The task is to find, among 12 point defects in crystals that contain gallium, one whose substitution energy is 1.4 eV to within 0.2 eV. Each candidate is calculated in turn with PBEsol in the unnamed plane-wave code. Earlier calculations provide the change in volume per atom for all candidates, listed here.

```
candidate    crystal structure                      defect  change in volume (%)
ZnGa2SiAs4               I-42m  Ge-doped, cell of 40 atoms                  0.90
Ga4FeCo3                P4/mmm  Si-doped, cell of 32 atoms                 -0.72
GaIn3BiAs3                Amm2   S-doped, cell of 32 atoms                  0.53
GaCuSe2                  I-42d  Te-doped, cell of 32 atoms                  1.88
Ga2Te3                  I4_1md  Si-doped, cell of 30 atoms                 -0.78
MnGa2Se4                   I-4  Ag-doped, cell of 35 atoms                 -0.39
Al3GaO6                     Cm  Zn-doped, cell of 30 atoms                  1.89
Zn3Ga2Se6                   R3   S-doped, cell of 33 atoms                 -1.01
ScGaIn2O6                   R3  Hg-doped, cell of 40 atoms                  0.67
Al2Ga2SbAs3               Amm2  Zn-doped, cell of 48 atoms                 -0.31
GaCuSiSe4                  I-4  Zn-doped, cell of 35 atoms                 -0.24
Al3GaP2N2                 P3m1  Zn-doped, cell of 32 atoms                 -0.86
```

Earlier results for point defects in crystals that contain gallium show that those with a larger change in volume per atom mostly have a higher substitution energy. We use this to guide the choice.

The search starts at Zn-doped Al3GaP2N2, and the substitution energy we obtain is 0.2 eV. Since we are below the target, we move to a larger change in volume per atom. The candidate is Zn-doped GaCuSiSe4 (-0.24 %), and it gives 0.6 eV. A linear estimate from the last two results points to a change in volume per atom near 1.00 %. The closest remaining candidate is Ge-doped ZnGa2SiAs4 (0.90 %), which gives 1.3 eV. This crystal is the one we were looking for, since its result lies within the tolerance of the target.